Which of 9 crystals that contain oxygen has a band gap of 1.775 eV, within 0.070 eV? To answer this, r2SCAN+D3(BJ) calculations in the unnamed plane-wave code were run for one candidate at a time. All structures were taken from prior relaxations with HSE06.

The table below gives the known mean atomic mass of every candidate.

```
candidate,structure,mean atomic mass (u)
Al2GaInCu4O8,C2/m,38.79
LaZnPO,P4/nmm,62.82
Sc3Ga4InO12,C2/m,36.03
ScGa2InO6,Imm2,39.52
GaInO3,P6_3/mmc,46.51
AlInCu2O4,P2/m,41.61
ScGaO3,P6_3/mmc,32.54
AlGaCu2O4,P2/m,35.97
ScGa4In3O12,C2/m,43.01
```

The choice of candidates followed a trend seen in earlier results for crystals that contain oxygen: where the mean atomic mass was higher, the band gap was mostly smaller.

The first calculation, for Al2GaInCu4O8, returned 1.565 eV.

Too low. A lower mean atomic mass was sought, and AlGaCu2O4, at 35.97 u, gave 1.776 eV.

This crystal met the target, so the search stopped here.